Screening films with (11-20) faces for a target ionisation energy

Among 10 films with (11-20) faces, we search for one with an ionisation energy of 6.358 eV within 0.060 eV, calculating each candidate separately with PBE0@PBE in GPAW. The crystal structures used here had previously been relaxed with LDA.

For each candidate, the band gap from earlier calculations is listed here.

```
candidate         crystal structure             film  band gap (eV)
NaNbO3(11-20)                   R3c            8.1 Å          5.455
B3SbAsP(11-20)                 P3m1            6.8 Å          1.597
Zn2CdTe3(11-20)                P3m1            6.5 Å          2.893
Mg2ZnCdO4(11-20)               P3m1            4.9 Å          4.184
AlGaSbAs(11-20)                 R3m            8.3 Å          1.992
SnC(11-20)                 wurtzite  3.5 Å, H-capped          5.371
InAlN2(11-20)                  P3m1            6.6 Å          2.907
NaAlSeS(11-20)                  R3m           16.2 Å          3.595
Cs2ICl(11-20)                  R-3m           10.0 Å          5.409
Si3Ge(11-20)                   P3m1  5.8 Å, H-capped          3.530
```

Here we rely on earlier results for films with (11-20) faces, in which a larger band gap mostly goes together with a higher ionisation energy.

1. We begin with NaAlSeS(11-20) and obtain 5.883 eV.
2. As the value falls short of the target, the next candidate should have a larger band gap. This is SnC(11-20), at 5.371 eV, which gives 6.370 eV.

Since this crystal meets the target, the search is complete after two runs.